## Band gap of GaN (wurtzite) as a function of biaxial strain in the (0001) plane

The question considered here is at which biaxial strain in the (0001) plane the band gap of GaN (wurtzite) reaches 2.40 eV, to within 0.03 eV. It is answered by calculations with GLLB-SC in GPAW. Structural relaxation preceded these calculations and was carried out with PBE. It should be understood that results can be obtained solely at 0, +1, +2 and +3 %.

Starting at 0 %, one obtains 2.90 eV.

The first run used a setting at one end of the available range, and its result was too high. Only settings on one side therefore remain, and the next run uses +1 %, which gives 2.76 eV.

Drawing a straight line through the two most recent results, one expects the target at roughly +3.6 %. At +3 %, the nearest setting to this, the value is 2.38 eV.

This value lies within the tolerance, so no further runs are needed.